### Screening crystals that contain aluminium for a target effective electron mass

We search 11 crystals that contain aluminium for an effective electron mass of 0.21 mₑ, within 0.02 mₑ. One candidate is calculated at a time, with PBE in CP2K 2026.2. Structure relaxation was done with LDA prior to the calculations listed here.

The table lists the minimum direct gap of each candidate from earlier calculations.

| candidate | minimum direct gap (eV) |
|---|---|
| LuScAl2O6 (I-42m) | 3.063 |
| LuAl2BiO6 (P4/mmm) | 2.848 |
| LaScAlInO6 (R3) | 3.155 |
| AlInO3 (P6_3/mmc) | 2.866 |
| AlIn3O6 (R3) | 2.054 |
| LaScAlBiO6 (R3) | 2.853 |
| AlIn2AsP2 (Imm2) | 1.192 |
| LaAlO3 (P3m1) | 2.820 |
| Al5GaN6 (P31m) | 3.958 |
| AlGa2InAs4 (Cm) | 0.625 |
| AlGaInN3 (P2_1) | 1.879 |

In earlier results for crystals that contain aluminium, the minimum direct gap and the effective electron mass mostly rise together. A larger minimum direct gap points to a larger effective electron mass. This guides the search.

1. The first candidate is LaScAlBiO6. Its effective electron mass comes out as 0.47 mₑ.
2. Above the target, so we move to a smaller minimum direct gap. AlIn3O6 has 2.054 eV and gives 0.22 mₑ.

The search is complete. This is the crystal it was looking for.